Notes on biaxial strain in the (0001) plane and the target volume per atom of ZrNbN2 (P-6m2)

Question: at which biaxial strain in the (0001) plane does the volume per atom of ZrNbN2 (P-6m2) reach 10.981 Å³, within 0.020 Å³? Calculations with PBEsol in VASP 6.6.1 are used to find out. Runs can be done only at -1, -0.5, 0, +0.5 and +1 %.

The first setting tried is -1 %, which gives 10.889 Å³. So far the value is too low. Known from physics: stretching a crystal usually gives it more volume. Next run uses 0 % and gives 11.051 Å³. The last two runs, joined by a straight line, put the target near -0.43 %. Next is -0.5 %, the nearest available, with 10.970 Å³. Close enough to 10.981 Å³. Stopped after three runs.